The question was at which pressure BaO (NiAs type) would have a mean nearest-neighbour distance of 2.628 Å, to within 0.007 Å. Calculations with HSE06 in VASP 6.6.1 were used to answer it. Calculations could be done only for the settings 0, 4, 8, 12 and 16 GPa, and no values between or beyond these were available.

A first run was made at 16 GPa. It gave 2.599 Å.

At this point the value was too low. From physics, pressure usually brings the atoms closer together. Following this, 12 GPa was run next and gave 2.625 Å.

At 12 GPa the value was 2.625 Å, which met the target. The search took two runs.